The task is to find the pressure at which ZnHgS2 (P3m1) has a lattice parameter a of 3.968 Å, within 0.003 Å. Each trial is an r2SCAN calculation in the unnamed plane-wave code. Runs are available at 0, 1, 2 and 3 GPa only, so the answer must be sought among these settings.

At 2 GPa the calculation gives 3.926 Å. It is known that pressure usually shortens the lattice parameters. With the present result too low, that points us towards 0 GPa, and the calculation there gives 3.970 Å. The value is now close enough to 3.968 Å, and no further runs are needed.